The task is to find which of 11 crystals that contain tantalum has an effective electron mass of 1.015 mₑ, to within 0.050 mₑ. We work through the candidates one by one. The calculations use r2SCAN+rVV10 in VASP. Before these calculations, the structures had been relaxed with a different method, PBEsol. For each candidate, the minimum direct gap is already known from earlier calculations. The table shows these values.

| candidate | structure | minimum direct gap (eV) |
|---|---|---|
| NaLiTa2O6 | Pmm2 | 2.801 |
| TaInGe2O6 | P4/mmm | 1.926 |
| RbLiTa2O6 | Pmm2 | 2.752 |
| LuTaO4 | I4_1/amd | 4.852 |
| TaAlGe2O6 | Fm-3m | 2.361 |
| TaAl3O7 | C222_1 | 3.489 |
| Y3TaO7 | C222_1 | 4.261 |
| Sc3TaO7 | C222_1 | 3.990 |
| ScTaPb2O6 | Pmm2 | 3.197 |
| TaNbN2 | Imm2 | 0.850 |
| YTaO4 | I4_1/a | 5.127 |

The choice was guided by earlier results for crystals that contain tantalum. In that group, those with a larger minimum direct gap mostly have a larger effective electron mass.

1. Our first candidate is TaInGe2O6, with a calculated effective electron mass of 0.283 mₑ.
2. That value is too low. We move to a larger minimum direct gap and take TaAl3O7, whose minimum direct gap is 3.489 eV. The result is 1.044 mₑ.

This is within the tolerance. So this crystal is the one, found after two runs.